Here 11 crystals of space group P31m that contain nitrogen are screened for an effective electron mass of 0.269 mₑ, within 0.009 mₑ. The effective electron mass of each candidate is computed separately with r2SCAN in VASP 6.6.1.

For each candidate, the minimum direct gap is available from earlier calculations. The table that follows gives these values.

| candidate | minimum direct gap (eV) |
|---|---|
| ScIn5N6 | 0.99 |
| Al3B3SbP2N3 | 0.88 |
| AlGa3In2N6 | 1.67 |
| Al6AsN5 | 3.50 |
| AlIn5N6 | 0.62 |
| Mg3Si2GeN6 | 1.41 |
| In5BN6 | 0.43 |
| YIn5N6 | 0.82 |
| Sc3Al3Ga5BN12 | 2.70 |
| In6P5N | 0.35 |
| Al5GaN6 | 4.43 |

The choice of candidates rests on earlier results for crystals of space group P31m that contain nitrogen. In these, the effective electron mass is mostly larger where the minimum direct gap is larger.

The first candidate is ScIn5N6. Its effective electron mass comes out as 0.151 mₑ. Being below the target, this calls for a candidate with a larger minimum direct gap. Sc3Al3Ga5BN12, at 2.70 eV, gives 0.275 mₑ. The result meets the target of 0.269 mₑ within the tolerance. This crystal is the one sought, and the search ends after two runs.